## What biaxial strain in the (100) plane gives Si2GeO6 (C222) the minimum direct gap we are after

The aim here is to find the biaxial strain in the (100) plane at which Si2GeO6 (C222) has a minimum direct gap of 4.369 eV, give or take 0.020 eV, using calculations with PBEsol in Quantum ESPRESSO 7.5. Only certain settings are open to the calculations here, namely 0, +1.2, +2.4 and +3.6 %.

The opening run is made at 0 % and returns 4.673 eV. The search began at an extreme setting, and the result came out too high. That leaves settings on one side only. Trying +2.4 % next gives 4.372 eV. This falls within the tolerance of the target, and the search ends after two runs.